# Finding the strain along [010] under uniaxial stress that sets the band gap of HfMnBr2O2 (Pmm2)

At which strain along [010] under uniaxial stress does the band gap of HfMnBr2O2 (Pmm2) reach 1.54 eV, within 0.01 eV? We answer this with rev-vdW-DF2 calculations in VASP. We can only run the calculations at 0, +1.2, +2.4 and +3.6 %.

A first calculation at 0 % returns 1.67 eV. The first run used an end setting and gave a value that was too high. Only settings on one side remain. The next is +2.4 %, which gives 1.58 eV. A straight line through the last two runs reaches the target near +3.5 %. The closest available setting is +3.6 %, which gives 1.53 eV. The value is close enough. The search ends after three runs.